Setting the minimum direct gap of WMo2TeO12 (P4) by variation of biaxial strain in the (100) plane

This entry records a search for the biaxial strain in the (100) plane at which WMo2TeO12 (P4) has a minimum direct gap of 1.089 eV, to within 0.004 eV. All runs use r2SCAN in the unnamed plane-wave code. Only the settings -2.25, -1.5, -0.75 and 0 % were available for the calculations.

The series began at -2.25 %, with a result of 1.117 eV. Because the first run was made at the extreme setting and its result was too high, the search can proceed in one direction only. The run at -0.75 % followed and gave 1.060 eV. According to a linear estimate based on the last two runs, the target lies at about -1.51 %. The nearest possible setting is -1.5 %, and it gave 1.089 eV. The result agrees with the target of 1.089 eV within the tolerance, so no further runs are needed. The search took three runs.